### Adjusting biaxial strain in the (001) plane to reach a given volume per atom in W3O8 (Cmmm)

For W3O8 (Cmmm), the biaxial strain in the (001) plane giving a volume per atom of 11.923 Å³, within 0.030 Å³, is located through PBE calculations in VASP. The answer must come from runs at -1.5, -0.75, 0, +0.75 and +1.5 %, since these are the only settings that can be computed.

At 0 %, the result is 11.744 Å³. Stretching a crystal usually gives it more volume. As the value is too low, +0.75 % is the next setting to try. It gives 11.909 Å³. That meets the target within the tolerance. The search stops here after two runs.